**Looking through films that contain iron for a given density of states near the Fermi level**

Among 8 films that contain iron, which one reaches a density of states near the Fermi level of 0.4 states/eV per atom within 0.1 states/eV per atom? The density of states near the Fermi level is calculated for a single candidate at a time, using PBE in GPAW. The following table summarises what earlier calculations tell us about the mean nearest-neighbour distance of each candidate.

| candidate | crystal structure | film | mean nearest-neighbour distance (Å) |
|---|---|---|---|
| MnFe6(100) | C2/m | 8.9 Å | 2.4324 |
| Fe2Co5(001) | – | 12 Å, Fe at the surface | 2.4806 |
| FeB(001) | Pnma | 4.0 Å | 1.8714 |
| Fe2CoAg(110) | Pmmm | 8.6 Å | 2.4746 |
| MnFe2Ni(110) | Pmmm | 4.1 Å | 2.4237 |
| Al3Fe2(0001) | – | 12 Å, Fe at the surface | 2.6093 |
| Nb3Fe2(110) | – | 12 Å, Fe at the surface | 2.5942 |
| Fe2Si(10-10) | P-3m1 | 6.8 Å | 2.3677 |

Previous results for films that contain iron point to a simple trend, in which those with a larger mean nearest-neighbour distance mostly also have a higher density of states near the Fermi level. The choice of candidates follows this trend. MnFe6(100) goes first, with a density of states near the Fermi level of 1.1 states/eV per atom. To bring the result down, we choose FeB(001), whose mean nearest-neighbour distance is smaller at 1.8714 Å. The calculation gives 0.4 states/eV per atom. This is the crystal we were looking for, and the search ends here.